Which of 14 crystals that contain zinc has an effective electron mass of 0.220 mₑ, within 0.010 mₑ? We calculate the effective electron mass one candidate at a time with PBE in the unnamed plane-wave code. We start from the band gap of the candidates, as found in earlier calculations.

```
candidate             band gap (eV)
ZnCd4Se5 (Imm2)               0.554
Zn3Sn2O5 (Imm2)               0.986
MgZnSn4O10 (Amm2)             1.286
Zn4SiGe3N8 (P1)               1.825
Mg3ZnHg2Se6 (P3m1)            0.456
Mg4ZnO5 (I4/m)                3.130
ZnSiN2 (P3m1)                 0.642
K2ZnSiSe4 (I-4)               2.210
Zn6Be4Te6SeS3 (Pm)            0.534
Zn7CdTeSe3S4 (Pm)             0.590
Mg3Zn3TeSe3S2 (P31m)          1.634
Zn4SiGeSn2O12 (R3)            1.476
Mg3ZnSn2O8 (Pm)               2.289
ZnCdSnO4 (Pmma)               0.441
```

Since earlier results for crystals that contain zinc mostly pair a larger band gap with a larger effective electron mass, we choose candidates accordingly.

The first candidate is Zn6Be4Te6SeS3, with an effective electron mass of 0.163 mₑ. Since the value falls short, we try Zn3Sn2O5, whose band gap is larger at 0.986 eV. It gives 0.541 mₑ. A linear estimate from the last two points suggests a band gap near 0.602 eV. Of those left, Zn7CdTeSe3S4, at 0.590 eV, comes closest and yields 0.113 mₑ. By a linear estimate the target lies at a band gap of about 0.689 eV. ZnSiN2 (0.642 eV) is the nearest candidate left and gives 0.217 mₑ. The search ends here, since this crystal is the one that matches 0.220 mₑ.